Question for this entry: at which biaxial strain in the (111) plane does the density of Cs2AgBiCl6 (Fm-3m) come to 4.273 g/cm³ (within 0.007 g/cm³)? I answer it with r2SCAN runs in VASP 6.6.1. I can only run the calculations at -3.6, -2.4, -1.2 and 0 %.

First setting tried: 0 %. Result: 4.187 g/cm³.

So far the result is too low. I know that stretching a crystal usually lowers its density, so the next setting to try was -1.2 %. It gave 4.232 g/cm³.

A straight line through the last two runs reaches the target at about -2.3 %. The nearest setting available is -2.4 %, which gives 4.277 g/cm³.

Good enough: the result is within tolerance, and I made three runs in total.